To see where the density of Ti (hcp) comes to 4.505 g/cm³ within 0.070 g/cm³, I varied the share of Ti replaced by Sc and calculated each case with PBEsol in Quantum ESPRESSO. The settings available to me are 0, 12.5, 50 and 87.5 %, and nothing in between.

Starting at 0 %, I got a value of 4.754 g/cm³. The value from my first run was too high, and that run had used the last setting available in that direction. That left one side only, so I tried 50 % and got 3.898 g/cm³. From a linear estimate based on the last two results, the target should lie near 15 %. I ran the closest available setting, 12.5 %, and got 4.540 g/cm³. This meets the target of 4.505 g/cm³ within the tolerance, and I ended the search after three runs.